We sought, among 10 crystals of space group I-4m2 that contain sulfur, a crystal with a mean nearest-neighbour distance of 2.3935 Å, within 0.0200 Å. The mean nearest-neighbour distance was calculated for one candidate at a time with PET-MAD-S 1.6 in UPET. The candidates and their known mean atomic mass are as follows.

```
candidate   mean atomic mass (u)
SnAs2Te2S2                    84
GeBi2Te2S2                   116
Hg3Pb2S5                     118
Cd2PbS3                       88
Zn3SeS2                       57
ZrSeSN2                       46
SnSb2Te2S2                    97
MgCd2SeS2                     65
MgHg2SeS2                     95
LuAgSO                        83
```

Previous results for crystals of space group I-4m2 that contain sulfur show a general tendency for the mean nearest-neighbour distance to be larger when the mean atomic mass is higher, and candidates were chosen with this in mind. For SnSb2Te2S2, taken first, the result is 2.8558 Å. As the result exceeds the target, we turned to ZrSeSN2, whose mean atomic mass is lower (46 u). The calculated value is 2.1140 Å. From the last two results, a linear estimate gives a mean atomic mass of approximately 65 u. Among the candidates not yet calculated, MgCd2SeS2 (65 u) is nearest, and its value is 2.5229 Å. A linear estimate from the two most recent results places the target near a mean atomic mass of 59 u. The nearest remaining candidate is Zn3SeS2, with 57 u, which yields 2.3612 Å. After four runs, the search was stopped without a match. On the basis of the results obtained and the rule used to guide the search, the crystal sought should have a mean atomic mass between 57 u and 65 u, but none of the untried candidates falls within this range. The closest value found was that of Zn3SeS2, at 2.3612 Å.